## How pressure controls the mean nearest-neighbour distance of InPd (CsCl type)

The task: find the pressure at which the mean nearest-neighbour distance of InPd (CsCl type) comes to 2.784 Å, within 0.003 Å. The runs use PBEsol in VASP 6.6.1. Each run must use one of the listed settings. These are 0, 2.5, 5, 7.5 and 10 GPa.

The search begins at 2.5 GPa, with a result of 2.797 Å. Our value is too high. Because pressure usually brings the atoms closer together, the search moves toward 5 GPa. That run gives 2.783 Å. That is close enough to 2.784 Å. The search stops after two runs. Interpolating between the runs, the value would be exactly 2.784 Å near 4.82 GPa.